**Screening crystals of space group Pa-3 that contain selenium for a target mean nearest-neighbour distance**

The target is a mean nearest-neighbour distance of 2.4636 Å, within 0.0040 Å, among 10 crystals of space group Pa-3 that contain selenium. The mean nearest-neighbour distance is obtained for one candidate at a time from PBE calculations in GPAW.

For all candidates, the mean atomic mass is available beforehand. The values are as follows.

```
candidate,mean atomic mass (u)
HgSe2,119.5
RhSe2,87.0
CuSe2,73.8
RuSe2,86.3
ZnSe2,74.4
IrSe2,116.7
OsSe2,116.1
PdSe2,88.1
NiSe2,72.2
CoSe2,72.3
```

Earlier results for crystals of space group Pa-3 that contain selenium show that those with a higher mean atomic mass mostly have a larger mean nearest-neighbour distance. This guides the choice of candidates.

The first crystal calculated is RuSe2, with the result 2.4935 Å.

With the value too high, NiSe2 is chosen next for its lower mean atomic mass of 72.2 u. Its result is 2.4646 Å.

The search is complete, since this crystal meets the target, 2.4636 Å.